Problem: at which strain along [010] under uniaxial stress does the band gap of Zn3TeSeS (Cm) reach 0.951 eV, within 0.008 eV? We answer this with calculations using PBE in GPAW. The allowed settings are -2.4, -1.6, -0.8 and 0 %, and no others.

Step 1: run at 0 %. The value is 1.009 eV. The first setting lies at the end of the range. Its value is too high. So the search continues on the one side that is left, with -0.8 %. This gives 0.972 eV. A linear estimate from the last two runs gives about -1.25 %. The nearest setting we can use is -1.6 %. There the value is 0.931 eV. No available setting meets the tolerance. The target 0.951 eV falls between the results for -1.6 % and -0.8 %, which are neighbours. We report -1.6 % as the closest, giving 0.931 eV. Linear interpolation puts the target near -1.21 %.

All runs from this exercise are collected in the following table. The order is the order of calculation.

| strain (%) | band gap (eV) |
|---|---|
| 0 | 1.009 |
| -0.8 | 0.972 |
| -1.6 | 0.931 |